Among 16 crystals of four elements, a crystal with a minimum direct gap of 2.296 eV ± 0.100 eV is sought. Candidates are calculated one after another using the unnamed plane-wave code at the PBEsol level. The formation energy of each candidate is known from earlier calculations and is listed below.

```
candidate    structure  formation energy (eV/atom)
SrZr2PbO6        I-42m                     -2.9450
KLuMgH6           P3m1                     -0.2447
K2ZrSb2S6          P-3                     -0.9975
ZrHf2TiO8         Amm2                     -3.3618
Be2SiSnP4          I-4                     -0.2977
Ti2SnPbO6       P4/mmm                     -2.3239
YSc4InN6            Pm                     -1.6135
Na2LiCuSe2       P-6m2                     -0.8422
ZrSn2Pb3O9        Pmm2                     -1.8048
LaTaSn2O6         Pmm2                     -2.2525
YGa2In3N6         P3m1                     -0.1914
Al2In2SbAs3         Pm                     -0.2212
AlGaInAs3           Cm                     -0.3077
ZrSnPb2O6         Amm2                     -1.9927
TaAlPb2O6         Pmm2                     -2.2675
Li2HfWO6          P4/m                     -2.5134
```

Among crystals of four elements, a higher formation energy has mostly been found together with a smaller minimum direct gap in earlier results, and the search is guided accordingly.

1. Be2SiSnP4 was calculated first and yielded 1.142 eV.
2. As the last result is too low, YSc4InN6, with a lower formation energy (-1.6135 eV/atom), was calculated next and gave 0.464 eV.
3. The result for YSc4InN6 moved away from the target, contrary to the rule of thumb, so the formation energy is evidently not the only factor. The search continues. Being below the target, the result points to a lower formation energy. For ZrHf2TiO8 (formation energy -3.3618 eV/atom), the calculation gave 2.886 eV.
4. A linear estimate from the last two points places the target near a formation energy of -2.9359 eV/atom. The closest remaining candidate is SrZr2PbO6, at -2.9450 eV/atom, which yielded 3.385 eV.
5. This step, with SrZr2PbO6, went the wrong way despite the rule of thumb, and the formation energy alone clearly does not settle the matter. The search is continued. To bring the value down, the search moved to a higher formation energy: ZrSn2Pb3O9, with -1.8048 eV/atom, gave 2.089 eV.
6. Joining the last two results by a straight line, the target corresponds to a formation energy of approximately -1.9869 eV/atom. The calculation for ZrSnPb2O6, the nearest remaining candidate at -1.9927 eV/atom, gave 2.337 eV.

With this result inside the tolerance, the search among the crystals was concluded after six runs.